Biaxial strain in the (0001) plane needed for a given in-plane stress in Al2AsP (R3m)

Target for Al2AsP (R3m): in-plane stress of −0.9 GPa, tolerance 0.2 GPa. The setting varied is biaxial strain in the (0001) plane. Calculations use r2SCAN+D3(BJ) in GPAW 26.7.0. The grid of settings is fixed at -1, -0.5, +0.5 and +1 %, so every run has to use one of these.

First run at +1 % gives 1.8 GPa. As more stretching needs more tensile stress, a value that is too high calls for a step toward +0.5 %. That run gives 0.9 GPa. Straight-line estimate: −0.50 %. Next run at −0.5 %, the nearest available, returns −1.0 GPa. This is within tolerance of the target, so the search ends.